At what biaxial strain in the (0001) plane does the volume per atom of Y2GaInO6 (P-6m2) equal 13.405 Å³ to within 0.020 Å³? This is determined by PET-OMAD-S calculations in UPET. Runs can be performed at 0, +1, +2 and +3 %, and at no other setting.

A first calculation at 0 % returns 13.183 Å³. Present result: too low. Relevant relation: stretching a crystal usually gives it more volume. Next setting: +1 %. Result at +1 %: 13.297 Å³. A straight line through the last two runs reaches the target at about +1.9 %. The nearest available setting is +2 %, which gives 13.404 Å³. The tolerance is met, and no further runs are needed. The search took three runs.

Every run from the preceding description appears in the table below, in sequence.

| strain (%) | volume per atom (Å³) |
|---|---|
| 0 | 13.183 |
| 1 | 13.297 |
| 2 | 13.404 |